# Searching among films that contain tantalum for a given electron affinity

Which of 11 films that contain tantalum has an electron affinity of 4.069 eV, within 0.080 eV? The electron affinity is calculated with PBEsol in SIESTA 5.4.2, one candidate at a time.

Earlier calculations give the band gap for every candidate. The values are as follows.

```
candidate	crystal structure	film	band gap (eV)
TaCuS3(001)	Pnma	17.5 Å	0.365
LaTaO4(010)	C2/c	17.1 Å	3.661
TaSeN(010)	P2_1/c	5.7 Å	0.489
YTaO4(100)	P2_1	5.1 Å	2.957
TaAlO4(001)	P2/c	4.9 Å	2.641
ScTaO4(001)	P2/c	7.6 Å	2.971
TaAgO3(11-20)	R-3c	8.2 Å	1.791
Na2TaNbO6(11-20)	R-3	11.0 Å	2.682
Li2TaNbO6(010)	Amm2	13.1 Å	3.274
TaAgS3(001)	Pnma	12.3 Å	0.420
Ta2O5(001)	C2/m	6.9 Å	2.428
```

The choice is guided by earlier results for films that contain tantalum. In these, a larger band gap mostly accompanies a smaller electron affinity. The first candidate is TaSeN(010). Its electron affinity comes out as 5.520 eV. This is too high, so a crystal with a larger band gap is next: TaAlO4(001), with 2.641 eV. It gives 4.092 eV. TaAlO4(001) gives 4.092 eV and satisfies the requirement. In total, two runs were made.